We want the share of Se replaced by Te at which the band gap of GeSe (single layer) reaches 0.88 eV, within 0.01 eV, and we find it with PBE calculations in Quantum ESPRESSO. The runs are limited to 0, 25, 50, 75 and 100 %, and nothing in between.

Our first try is at 0 %, and it comes out at 1.14 eV. Starting at an end of the range, we get a value that is too high. That leaves one direction to search in. 25 % comes next and gives 1.01 eV. A straight line through the last two runs hits the target at about 50 %. The nearest setting we can use is 50 %, and it gives 0.97 eV. Good direction, too short a step. We go further, to 75 %, and get 0.90 eV. The last step helps but doesn't reach the target, so we continue to 100 %. That gives 0.85 eV. The target of 0.88 eV falls between the results for 75 % and 100 %, two neighbouring settings, but neither result lands within the tolerance. The closer one is 75 %, at 0.90 eV. If we draw a straight line between the two results, it reaches 0.88 eV at about 85 %.